The aim of this numerical experiment is to find the pressure at which the density of MgO (rock salt) reaches 3.599 g/cm³, within 0.007 g/cm³, using PET-OMat-S calculations in UPET. The setup permits computations at 0, 1.5, 3, 4.5 and 6 GPa, and no further settings are included in the series.

The search opens with a run at 0 GPa, which gives 3.471 g/cm³. As the current result is too low and pressure raises the density, the search continues on the side this indicates, with 1.5 GPa. That run gives 3.505 g/cm³.

Fitting a straight line to the last two results suggests a setting of about 5.6 GPa. The run at 6 GPa, which is closest to this estimate, gives 3.602 g/cm³. Since this falls inside the tolerance, the search ends, after three runs in total.